The question is which of 12 crystals that contain phosphorus has a bulk modulus of 164 GPa, to within 5 GPa. We answer it with PBEsol calculations in VASP, one candidate at a time.

Earlier calculations provide the volume per atom for every candidate, as the following table shows.

| candidate | volume per atom (Å³) |
|---|---|
| TaP2 (C2/m) | 15.6 |
| Ca3Ag3SbP2 (P-6) | 20.7 |
| HfPN3 (Amm2) | 14.2 |
| Al8Sb4AsP3 (I-4m2) | 24.9 |
| In5As4P (Imm2) | 27.7 |
| Mg2PCl (R3m) | 24.8 |
| Al2In2Bi3P (Pmm2) | 31.3 |
| Al3P2N (Cmc2_1) | 16.3 |
| B3PN2 (Imm2) | 7.6 |
| B4AsP3 (I-42m) | 12.0 |
| AlIn2P3 (I-4m2) | 23.6 |
| Al2GaInAs3P (Amm2) | 23.4 |

The choice follows a trend from earlier results for crystals that contain phosphorus: those with a larger volume per atom mostly show a lower bulk modulus.

A first calculation for Mg2PCl gives 33 GPa. To bring the value up, we select B4AsP3, whose volume per atom of 12.0 Å³ is smaller, and obtain 162 GPa. This crystal is the one sought, and the search ends.